We searched for the pressure that brought the lattice parameter c of RbScTi2O6 (I-42m) to 7.797 Å, within 0.003 Å, using PBEsol calculations in VASP 6.6.1. Calculations were possible only at 0, 2.5, 5 and 10 GPa, so the search was restricted to these settings.

The first run, at 10 GPa, gave 7.765 Å.

The next setting followed from physics: pressure usually shortens the lattice parameters. As the value was too low, we ran 2.5 GPa, which gave 7.815 Å.

A straight line through the last two runs reached the target at about 5.2 GPa. The nearest available setting was 5 GPa, which gave 7.798 Å.

The value fell within the tolerance around the target of 7.797 Å, which ended the search.